**Finding the share of Te replaced by Se that gives LiZnPTe4 (I-4) a chosen lattice parameter c**

For LiZnPTe4 (I-4), we search for the share of Te replaced by Se that brings the lattice parameter c to 9.5369 Å, allowing a deviation of 0.0300 Å. All runs use PBEsol in VASP 6.6.1. Only the following settings are available for runs: 0, 50, 75 and 100 %.

The run at 0 % comes first and gives 10.0029 Å. The result at the extreme setting exceeds the target, which leaves settings on a single side. Of these, 75 % is the next to run, and it returns 9.4432 Å. The target is enclosed by the runs at 0 % and 75 %, and the setting 50 % lies between them. There we find 9.5377 Å. We have reached the target of 9.5369 Å within the tolerance, which ends the search. Between the runs, interpolation puts the exact target of 9.5369 Å at about 50.2 %.

It helps to see all the runs together. The table gives them in the order in which they were done.

```
share replaced (%)    c (Å)
0                   10.0029
75                   9.4432
50                   9.5377
```